The goal is a transverse strain of 0.516 % for Cd5Te2SeS2 (I-4m2), within 0.100 %, by adjusting the strain along [001] under uniaxial stress. The runs below were done with SevenNet-l3i5 in SevenNet 0.13.0. The set of settings is fixed at -2.4, -1.2, +1.2 and +2.4 %, and runs outside that set are not possible.

I started at +2.4 %, which gives -0.976 %. The value so far is too low. Since a crystal that is stretched in one direction usually shrinks across it, the next setting to try is -1.2 %, which gives 0.492 %. This result is close enough to 0.516 %, and the search ends after two runs.